# Share of As replaced by Sb and the volume per atom of Al4AsP3 (R3m)

The aim is to find the share of As replaced by Sb at which the volume per atom of Al4AsP3 (R3m) reaches 21.1 Å³, within 0.1 Å³. This is determined by calculations with r2SCAN in VASP. The setting can take only the values 0, 33.3, 66.7 and 100 %, and no others are available for calculation.

The first run, at 100 %, gives 22.5 Å³. At the limit of the range the value obtained was higher than required. The search therefore moves inward to 33.3 %, for which the calculation gives 21.5 Å³. The straight line through the two most recent points crosses the target at about 7 %. A run at 0 %, the nearest available setting, gives 21.1 Å³. This satisfies the tolerance. In total the search comprised three runs.